# Tuning the transverse strain of SrSi2 (I4_1/amd) by strain along [001] under uniaxial stress

The task is to find the strain along [001] under uniaxial stress at which SrSi2 (I4_1/amd) has a transverse strain of 0.7 %, to within 0.1 %. The calculations use PBE in CP2K 2026.2. Only the settings -2.4, -1.2, +1.2 and +2.4 % are available for runs.

At -1.2 %, the first calculation yields 0.3 %.

It is known that a crystal that is stretched in one direction usually shrinks across it. The value so far is too low, so the next run uses -2.4 %, with a result of 0.7 %.

The deviation from the target of 0.7 % is within the tolerance, so no further runs are needed.